## Exercise: choosing among crystals of three elements by volume per atom

Among 9 crystals of three elements, we seek a volume per atom of 13.4 Å³, within 0.4 Å³. Each trial is one PBE calculation in VASP 6.6.1. Each candidate's mean atomic mass is available from the start:

\begin{tabular}{lrr}
\hline
candidate & structure & mean atomic mass (u) \\
\hline
Cs3FeF6 & Fm-3m & 56.9 \\
MnFeNi2 & I4/mmm & 57.0 \\
VGaC2 & P3m1 & 36.2 \\
Mn2SO & R-3m & 39.5 \\
Pb6Se5O & C2/m & 137.8 \\
LuAl2Fe3 & P-62m & 66.1 \\
Cr3Ga4Pt9 & P4/mmm & 136.9 \\
ZnPbS2 & P4/mmm & 84.2 \\
LiPd2Ge & Heusler & 73.1 \\
\hline
\end{tabular}

Earlier results for crystals of three elements show that a higher mean atomic mass mostly goes with a larger volume per atom. This guides the choice.

The search begins with ZnPbS2, giving 22.4 Å³. To bring the value down, we choose a lower mean atomic mass. VGaC2 has 36.2 u and gives 12.3 Å³. Linear estimate from the last two results: a mean atomic mass of about 41.4 u. The closest remaining candidate is Mn2SO, at 39.5 u. It gives 13.5 Å³. This is the one looked for. It agrees with 13.4 Å³ within the tolerance.